# Search among crystals of the CsCl type for a given maximum zone-centre phonon frequency without LO shift

Among 12 crystals of the CsCl type, which one reaches a maximum zone-centre phonon frequency without LO shift of 192.41 cm⁻¹ within 6.00 cm⁻¹? WC calculations in SIESTA test one candidate at a time.

Known values of the mean atomic mass for all candidates:

```
candidate,mean atomic mass (u)
MnAu,126
ZnAu,131
FeCo,57
LuAg,141
CoCu,61
MgZr,58
AlRu,64
YAg,98
ZrRu,96
TiAg,78
MnZn,60
FePt,125
```

Among crystals of the CsCl type, a higher mean atomic mass has mostly gone with a lower maximum zone-centre phonon frequency without LO shift in earlier results, and the search uses this as a guide. First comes MnAu. Its maximum zone-centre phonon frequency without LO shift is 173.27 cm⁻¹. The value is too low. With a lower mean atomic mass of 125 u, FePt is next and gives 167.37 cm⁻¹. The result for FePt moved away from the target, against the rule of thumb, so the mean atomic mass is not all that counts. Since the value lies below the target, ZrRu is chosen next for its lower mean atomic mass of 96 u. It yields 188.86 cm⁻¹. The result lies within the tolerance, so this crystal is the one sought. The search took three runs.